The question here is at which biaxial strain in the (001) plane the maximum zone-centre phonon frequency without LO shift of SrSe (rock salt) reaches 145.37 cm⁻¹, within 0.60 cm⁻¹. We answer it with PBEsol calculations in Quantum ESPRESSO. Calculations are possible at 0, +1, +2 and +3 %, and at no other settings.

At 0 %, the first calculation comes out at 136.96 cm⁻¹. With the first run at the end of the range already too low, every remaining candidate lies on one side. The workflow picks +2 % and obtains 145.62 cm⁻¹. This meets the target within the tolerance. The search took two runs in total. An interpolation between the calculated points puts exactly 145.37 cm⁻¹ at around +1.94 %.